Among 10 crystals with the cubic perovskite structure, I am looking for one with a bulk modulus of 171.92 GPa, within 2.00 GPa. I calculate the bulk modulus one candidate at a time with optB88-vdW in CP2K 2026.2.

For each candidate, the volume per atom from earlier calculations is listed below.

```
candidate,volume per atom (Å³)
BaTiO3,13.1
SrSnO3,14.0
PbZrO3,14.7
SnPbO3,14.2
CaSnO3,13.5
PbTiO3,12.5
HfPbO3,14.1
CaTiO3,11.6
SrTiO3,12.2
MgSnO3,13.1
```

I used a trend from earlier results for crystals with the cubic perovskite structure. Those with a larger volume per atom mostly have a lower bulk modulus.

I started with PbZrO3. Its bulk modulus comes out as 160.56 GPa. The value is too low. So the next pick is HfPbO3, whose volume per atom is smaller, at 14.1 Å³. It gives 171.61 GPa. I therefore ended the search here, since this is the crystal I set out to find.